This section identifies which of 8 crystals of space group Cm that contain antimony has a band gap of 0.64 eV, within 0.04 eV. We calculated candidates one by one with PBEsol in VASP 6.6.1.

For each candidate, the table gives the known mean atomic mass.

```
candidate    mean atomic mass (u)
Al3In2Sb2P3                  64.7
Al3GaInSb5                   87.4
AlInSbP                      73.6
Al2InSbP2                    58.7
Ta5SbAs3                    139.0
Ta5Sb3As                    149.4
Ga3BiSbP                     95.1
In2Sb2Te3S3                  95.2
```

For crystals of space group Cm that contain antimony, earlier results show that the band gap is mostly smaller where the mean atomic mass is higher. The search made use of this.

The first calculation, for Al3In2Sb2P3, gives 0.92 eV.

To lower the result, we chose Al3GaInSb5, whose mean atomic mass is higher (87.4 u). This gives 0.64 eV.

This crystal meets the target of 0.64 eV, and the search ends.